**Selection from crystals that contain boron for a given maximum zone-centre phonon frequency without LO shift**

Goal: among 10 crystals that contain boron, one with a maximum zone-centre phonon frequency without LO shift of 434 cm⁻¹, within 20 cm⁻¹. Candidates run one by one with MACE-MPA-0 in MACE 0.3.16.

Each candidate already has a calculated volume per atom, listed below.

| candidate | structure | volume per atom (Å³) |
|---|---|---|
| WMoB2 | I-4m2 | 10.469 |
| YIn4B3N8 | P3m1 | 12.429 |
| Ga3BP2N2 | P-4m2 | 13.826 |
| Ga2BP3 | P3m1 | 17.677 |
| Ga2B2Sb3As | Pm | 22.350 |
| InBSbP | Pmm2 | 21.331 |
| CoPtB2 | Pmn2_1 | 9.793 |
| MnAl2B6 | C2/m | 8.065 |
| Mn4AlGaB4 | Cmmm | 9.154 |
| B6PN5 | Cm | 6.941 |

Earlier results for crystals that contain boron show that those with a larger volume per atom mostly have a lower maximum zone-centre phonon frequency without LO shift. This guides the choice. The first candidate, Mn4AlGaB4, gives 815 cm⁻¹. The result is too high, so Ga2BP3 follows, its volume per atom larger at 17.677 Å³. Result 557 cm⁻¹. The last two results, joined by a straight line, reach the target at a volume per atom of approximately 21.740 Å³. The next candidate is therefore InBSbP (21.331 Å³), giving 474 cm⁻¹. To bring the result down, Ga2B2Sb3As was tried, having a larger volume per atom of 22.350 Å³. It gives 443 cm⁻¹. That meets the target. The search ends with this crystal after four runs.